## Selecting one of the crystals that contain gallium by its formation energy

The formation energy is to be calculated with PBE+U in VASP 6.6.1, one crystal at a time, until one of 15 crystals that contain gallium is found with a value of -1.67 eV/atom, within 0.09 eV/atom.

Before the search starts, the volume per atom of the candidates is already available from earlier calculations. The values are collected here.

| candidate | volume per atom (Å³) |
|---|---|
| Gd2Ga10Ni (I4/mmm) | 18.9 |
| V2GaInO8 (P-3m1) | 13.6 |
| GaTl2NiF7 (Imma) | 15.7 |
| GdGa2Pd9 (I4_1/amd) | 16.8 |
| Eu4Ga16Co3 (P4/mmm) | 18.7 |
| Gd15Al4Ga (R3) | 28.9 |
| Gd3GaSb3 (Cmce) | 29.0 |
| EuGa6Co6 (P6/mmm) | 14.1 |
| Gd3ZnGaS7 (P6_3) | 21.9 |
| Gd3Ga7Cu2 (R-3m) | 18.6 |
| GdGaPd2 (Pnma) | 19.0 |
| Eu8Ga3Co (P6_3mc) | 32.0 |
| Eu3Al3Ga2 (P6_3/mmc) | 24.8 |
| Mn4GaHgO7 (P6_3/mmc) | 13.7 |
| Sr3MnGaO6 (C2/c) | 13.9 |

Earlier results for crystals that contain gallium show that those with a larger volume per atom mostly have a higher formation energy. This guides the choice of the next candidate.

1. The first run is for Gd2Ga10Ni and gives -0.38 eV/atom.
2. The value is too high. We move to a smaller volume per atom and take Mn4GaHgO7 (13.7 Å³), which gives -1.70 eV/atom.

This crystal is the one that was looked for, so the search ends here.